Candidates: 9 sulfur-doped crystals. Wanted: a change in volume per atom of 2.9 %, tolerance 0.2 %. The change in volume per atom is computed candidate by candidate with PET-OMat-S in UPET 0.3.1.

The following table gives the distance to the site's neighbours of each candidate. All values come from earlier calculations.

```
candidate  crystal structure                     defect  mean distance to neighbours (Å)
SiC              zinc blende  S-doped, cell of 54 atoms                           2.1960
MnCdSe2                   Cm  S-doped, cell of 32 atoms                           2.5382
Zn4CdSe5                 R3m  S-doped, cell of 30 atoms                           2.4891
SrCuP               P6_3/mmc  S-doped, cell of 24 atoms                           2.5088
Hf3Si3N8                  R3  S-doped, cell of 28 atoms                           2.2606
Al2AsP                  P3m1  S-doped, cell of 48 atoms                           2.4877
MnCN2                   R-3m  S-doped, cell of 32 atoms                           1.5818
Ga3AsP2                 P3m1  S-doped, cell of 24 atoms                           2.5022
Si2GeSn                 P3m1  S-doped, cell of 36 atoms                           2.6322
```

Among sulfur-doped crystals, a larger distance to the site's neighbours mostly goes with a smaller change in volume per atom. This is known from earlier results. The search uses it to pick candidates.

1. The first candidate is S-doped Ga3AsP2. Its change in volume per atom comes out as 0.7 %.
2. The value is too low, so the search moves to a smaller distance to the site's neighbours. S-doped SiC has 2.1960 Å, and its result is 1.6 %.
3. That is too low. Next comes a crystal with a smaller distance to the site's neighbours: S-doped MnCN2, at 1.5818 Å. It gives 3.6 %.

End of search. The distance to the site's neighbours of the wanted crystal should be between 1.5818 Å and 2.1960 Å. That estimate rests on the results and on the search rule. No untried candidate falls in this range. The closest result came from S-doped MnCN2: 3.6 %. Total: three runs.